Problem: at which share of Ge replaced by C does the mean nearest-neighbour distance of SiGe (zinc blende) reach 2.44 Å, within 0.03 Å? We answer this with PBE calculations in Quantum ESPRESSO 7.5. Calculations are available only at the following settings: 0, 25, 50, 75 and 100 %.

To start, we try 50 %, which gives 2.08 Å. This is too low. With one point we cannot tell which way to go, so a second run is made at 25 %. It gives 2.16 Å. The last step helped but did not go far enough. At 0 % the result is 2.42 Å. Since this result is within the tolerance of the target, no further run is needed.